Finding the biaxial strain in the (0001) plane that gives Ni3S2 (R32) the right minimum optical phonon frequency

The aim here is to find the biaxial strain in the (0001) plane at which the minimum optical phonon frequency of Ni3S2 (R32) reaches 122.7 cm⁻¹, within 2.0 cm⁻¹. Calculations with MACE-MPA-0 in MACE provide the answer. Runs are available at -3, -1.5, 0, +1.5 and +3 % and at no other settings.

A first calculation at 0 % yields 147.2 cm⁻¹. This result is above the target, and one run alone cannot show which way the setting should move, so the next run is made at -1.5 %, giving 159.2 cm⁻¹.

On a linear estimate, the target lies at about +3.1 %. The nearest setting that can be used is +3 %, and it gives 123.6 cm⁻¹. This is within the tolerance of the target value, so no further runs are needed.